The share of N replaced by C is sought at which the density of Ta3Nb4VN8 (Cm) comes to 10.44 g/cm³, to within 0.04 g/cm³. Runs use MACE-MPA-0 with MACE. The answer is limited to the computed settings, which are 0, 25, 62.5, 75 and 100 %.

Starting at 25 %, the run gives 10.25 g/cm³. The value is below the target. With one point the direction is unknown, so the next run is at 75 %, giving 9.78 g/cm³.

By linear estimate from the last two runs, the target lies near 5 %. The run at 0 %, the closest setting available, gives 10.44 g/cm³. This satisfies the tolerance. No more settings are tried.